We wanted to find the biaxial strain in the (001) plane at which Ga2PN (P4/mmm) had an in-plane stress of 5.249 GPa, give or take 0.700 GPa. For that we ran OFR2 in VASP 6.6.1. Only the settings -2.4, -1.2, +1.2 and +2.4 % are admissible for the calculations.

Our first try was at -1.2 %, which came out at -3.912 GPa.

At this point the value was too low. We knew that more stretching needs more tensile stress, so we moved to +2.4 %, which gave 5.338 GPa.

That was within the tolerance, so we stopped there.